Finding a target density of states near the Fermi level among films that contain silicon

The question is which of 9 films that contain silicon has a density of states near the Fermi level of 0.62 states/eV per atom, within 0.01 states/eV per atom. We calculate the density of states near the Fermi level one candidate at a time with PBE in GPAW.

We already have the mean nearest-neighbour distance of every candidate from earlier calculations. The table sums it up.

\begin{tabular}{lrrr}
\hline
candidate & crystal structure & film & mean nearest-neighbour distance (Å) \\
\hline
WSiGe(110) & I4mm & 11.5 Å & 2.5683 \\
WMo3Si8(010) & Immm & 7.9 Å & 2.5413 \\
HfTiMo2Si4(100) & – & 8 Å, Hf at the surface & 2.4650 \\
NiPtSiGe(010) & Pmc2\_1 & 18.0 Å & 2.3650 \\
TiTaMo2Si4(100) & – & 8 Å, Ta at the surface & 2.4474 \\
Si2Ge3Pb(100) & I-4m2 & 8.2 Å & 2.5410 \\
MoSi3C4(11-20) & P3m1 & 4.7 Å & 1.8433 \\
NiPdSiGe(100) & Pmn2\_1 & 6.8 Å & 2.3436 \\
PdPtSi2(010) & P2\_1/m & 5.4 Å & 2.4056 \\
\hline
\end{tabular}

The choice is guided by earlier results for films that contain silicon, where a larger mean nearest-neighbour distance usually came with a higher density of states near the Fermi level.

For the first candidate, WMo3Si8(010), the density of states near the Fermi level is 0.49 states/eV per atom. Too low. Next is WSiGe(110), whose mean nearest-neighbour distance is larger at 2.5683 Å, and it gives 0.63 states/eV per atom. This is the crystal we were looking for, so the search stops after two runs.